Setting the mean nearest-neighbour distance of NiPt3Si2Ge2 (Pm) through the biaxial strain in the (001) plane

The aim here is to find the biaxial strain in the (001) plane at which NiPt3Si2Ge2 (Pm) has a mean nearest-neighbour distance of 2.4294 Å, within 0.0005 Å, using PET-OMat-S calculations in UPET 0.3.1. Runs are possible at -3, -1.5, 0, +1.5 and +3 % and at no other setting.

Starting at 0 % gives a value of 2.4346 Å.

Because stretching a crystal usually moves its atoms apart and the current value is too high, the workflow selects -3 % as the next setting. It returns 2.4296 Å.

This lies within the tolerance, so the search ends.